Which of 11 crystals that contain mercury has an effective hole mass of 0.36 mₑ, within 0.01 mₑ? To find out, I calculated the effective hole mass with GLLB-SC in GPAW 26.7.0 for one candidate after another. Before these calculations, the crystal structures were relaxed with r2SCAN. Earlier calculations give the band gap for all candidates. I list them below.

```
candidate,structure,band gap (eV)
Zn2CdHg3Se3S3,P31m,0.811
ZnCdHgTe3,Imm2,0.639
Zn2CdHg2PbS6,P1,1.532
Mg2Cd3Hg3Te8,P222,1.113
Zn3HgTe2Se2,Cm,0.755
MgCd3HgSe5,Cm,1.350
Zn2Hg2SeS3,P3m1,0.952
Zn3HgSe2S2,Cm,1.545
BeHgS2,R3m,1.845
Ga2HgS4,Ama2,1.707
AlInHgTe2S2,C2,1.577
```

Earlier results show that, among crystals that contain mercury, a larger band gap mostly goes with a larger effective hole mass. This guided which candidate I tried next. I calculated Zn2CdHg3Se3S3 first. The result was 0.19 mₑ. The value lies below the target, so I went on to MgCd3HgSe5, whose band gap is larger (1.350 eV). It gave 0.26 mₑ. To bring the value up, I turned to a crystal with a larger band gap. That was AlInHgTe2S2, at 1.577 eV, which gave 0.36 mₑ. That matches the target of 0.36 mₑ within the tolerance, which makes this crystal the one sought. The search took three runs.